Crystals of space group P3m1: locating a crystal with a chosen minimum optical phonon frequency

The goal is a minimum optical phonon frequency of 77.93 cm⁻¹, within 4.00 cm⁻¹. We test 14 crystals of space group P3m1 one by one, using PBE in CP2K.

Below, each candidate appears with its known mean atomic mass.

| candidate | mean atomic mass (u) |
|---|---|
| Cd4TeSeS2 | 90.0 |
| CdHgTeSe | 129.9 |
| Si4GeSn | 50.6 |
| MnCdS2 | 57.9 |
| Ga2SbAs | 84.0 |
| GeSnPb4 | 170.0 |
| GaIn2Sb3 | 110.8 |
| GaAlAs2 | 61.6 |
| WSiC2 | 59.0 |
| CdHgTeS | 118.2 |
| Hg4TeSeS2 | 134.1 |
| ScInN2 | 46.9 |
| ZnCdTeSe | 96.1 |
| LuAlP2 | 66.0 |

For crystals of space group P3m1, mean atomic mass and minimum optical phonon frequency mostly move in opposite directions in earlier results. A higher mean atomic mass therefore suggests a lower minimum optical phonon frequency.

The first candidate is WSiC2. Its minimum optical phonon frequency comes out at 153.95 cm⁻¹. Too high, so a crystal with a higher mean atomic mass is tried: CdHgTeSe, at 129.9 u, which gives 24.19 cm⁻¹. A straight line gives about 100.5 u for the mean atomic mass. Among the remaining crystals, ZnCdTeSe (96.1 u) is nearest. The result is 60.03 cm⁻¹. By a straight line through the last two points, the target lies near a mean atomic mass of 79.2 u. We take Ga2SbAs, with 84.0 u, and obtain 75.78 cm⁻¹. The tolerance is met. The search is complete after four runs.